I am searching for the biaxial strain in the (11-20) plane that brings the band gap of YAl3Ga2N6 (P3m1) to 1.92 eV, within 0.02 eV. Each run is a PBE calculation in Quantum ESPRESSO 7.5. Runs are possible at 0, +1, +2 and +3 % and at no other setting.

The first run, at 0 %, gives 2.10 eV. My starting point was already at the end of the range, and the result there was too high. That leaves only one direction to go, so the next run was +2 %, which gave 1.92 eV. This is within tolerance, so the search ends after two runs.